We ask at which biaxial strain in its plane the minimum direct gap of NbIBrO (single layer) reaches 2.578 eV, within 0.010 eV. We answer this with PBE0@PBE calculations in GPAW 26.7.0. Before computing these properties, we relaxed each structure with PBEsol. Calculations are available only at -0.75, 0, +0.75 and +1.5 %.

Our first run uses 0 % and returns 2.597 eV.
The result lies above the target. A second run at +0.75 % is needed to find the direction. It yields 2.642 eV.
The step moved the value away from the target. A run at -0.75 %, on the opposite side, returns 2.547 eV.
The closest result, 2.597 eV, comes from 0 %. It still lies outside the tolerance. The target of 2.578 eV lies between the results of the neighbouring settings -0.75 % and 0 %. A linear interpolation between them gives about -0.29 %. No setting therefore satisfies the target.

The runs described above are collected below in the order performed.

\begin{tabular}{lr}
\hline
strain (\%) & minimum direct gap (eV) \\
\hline
0 & 2.597 \\
0.75 & 2.642 \\
-0.75 & 2.547 \\
\hline
\end{tabular}